Search over pressure for a target lattice parameter a in RbGeI3 (cubic perovskite)

For RbGeI3 (cubic perovskite) we set out to find the pressure at which its lattice parameter a reaches 5.847 Å, within 0.009 Å, by calculation with PBE in ABINIT. Our runs are restricted to 0, 0.5, 1, 1.5 and 2 GPa, which means any answer must come from among these points.

At 0 GPa, the first calculation returned 5.989 Å. Since pressure usually shortens the lattice parameters, and the value found so far was too high, the search shifted to 0.5 GPa, where the result was 5.937 Å. The last two runs, joined by a straight line, point to about 1.37 GPa. At 1.5 GPa, the nearest setting we could use, the calculation gave 5.851 Å. The result matches the target of 5.847 Å within the tolerance, and with three runs made the search was finished.